Adjusting share of S replaced by Se to reach a target transverse speed of sound in LiGaS2 (I-42d)

At which share of S replaced by Se does the transverse speed of sound of LiGaS2 (I-42d) reach 2.307 km/s, within 0.020 km/s? We answer this with calculations using PBEsol in the unnamed code. Only the following settings can be used in a run: 25, 50, 75 and 100 %.

At 25 %, the first run gives 2.479 km/s. The result of the first run, made at the edge of the range of settings, was above the target. This leaves settings on one side only. Of these, 50 % is run next, with the result 2.308 km/s. This lies within the tolerance around the target, and the search is complete after two runs.